The maximum zone-centre phonon frequency without LO shift of crystals of space group Amm2 that contain oxygen: a screening

The task: among 11 crystals of space group Amm2 that contain oxygen, find a crystal with a maximum zone-centre phonon frequency without LO shift of 719 cm⁻¹, within 5 cm⁻¹. The unnamed code with PBEsol calculates one candidate after another.

We know the mean nearest-neighbour distance of each candidate from earlier calculations, and the table shows these values.

| candidate | mean nearest-neighbour distance (Å) |
|---|---|
| Zr2TiGe3O9 | 1.9105 |
| Sr2ZrTiO6 | 2.0557 |
| ScVPb2O6 | 1.9492 |
| Ta3NbO10 | 1.8660 |
| BaNb6O16 | 1.9770 |
| Sr2ZrSnO6 | 2.1791 |
| Zr2TiPb3O9 | 2.0559 |
| ScPb2SbO6 | 2.0793 |
| ScTaPb2O6 | 2.0404 |
| ScNbPb2O6 | 2.0296 |
| Zr2TiSn3O9 | 2.0040 |

Earlier results for crystals of space group Amm2 that contain oxygen show that those with a larger mean nearest-neighbour distance mostly have a lower maximum zone-centre phonon frequency without LO shift, and this guides the choice of the next candidate. The search starts with BaNb6O16, whose maximum zone-centre phonon frequency without LO shift comes out as 851 cm⁻¹. Since the value is too high, we choose ScPb2SbO6, with a larger mean nearest-neighbour distance of 2.0793 Å. The calculation gives 713 cm⁻¹. From a straight line through the last two results, the target corresponds to a mean nearest-neighbour distance of about 2.0749 Å. Of the crystals left, Zr2TiPb3O9 (2.0559 Å) fits best and returns 766 cm⁻¹. The search ends here without a match. The results so far, together with the rule that guides the search, place the wanted crystal at a mean nearest-neighbour distance between 2.0559 Å and 2.0793 Å, but none of the untried candidates falls in that range. The closest result is that of ScPb2SbO6, at 713 cm⁻¹.